# The electron affinity of CdSe (wurtzite) as a function of thickness of a film with (10-10) faces

At which thickness of a film with (10-10) faces does the electron affinity of CdSe (wurtzite) come to 4.603 eV, within 0.040 eV? I answered this with r2SCAN calculations in VASP 6.6.1. I took the crystal structures as relaxed with PBE and did not relax them again. The settings are limited to 3.8, 7.6, 11.4 and 15.2 Å, so any run has to use one of them.

At 7.6 Å, the first run gave 4.277 eV. The result lies below the target, but one run says nothing about the direction, so I added a run at 3.8 Å. That gave 3.776 eV. The last step went the wrong way, so I tried 15.2 Å, on the other side. It gave 4.580 eV. Since this lies within the tolerance, no further runs were needed. The search took three runs in total.